The question was what biaxial strain in the (001) plane brings the strain normal to the plane of NiAg2GeO4 (Pmm2) to 2.92 %, give or take 0.30 %. I searched for the answer with PBEsol in VASP 6.6.1. I can't choose the setting freely. The runs can be done at -2, -1, +1 and +2 % and at no other values.

Starting at -1 %, I got a value of 1.39 %.

The last result was too low, and since a crystal that is stretched in a plane usually gets thinner across it, -2 % was the sensible next setting. That run gave 2.80 %.

This meets the target of 2.92 % within the tolerance, and I ended the search after two runs.